For PtSe2 (CdI2 type), the biaxial strain in the (0001) plane is varied until the volume per atom reaches 19.88 Å³, within 0.02 Å³. Each value comes from PBE+D3(BJ) in GPAW. The calculations can be run at -1.2, 0, +1.2 and +2.4 % and at no other settings.

At −1.2 %, the calculation gives 19.59 Å³. The current result is too low, and stretching a crystal usually gives it more volume. The search therefore moves to 0 % and obtains 19.73 Å³.

A straight line through the two latest runs hits the target near +1.3 %, so the next run is at +1.2 %. It gives 19.89 Å³. With this result inside the tolerance, the search is complete.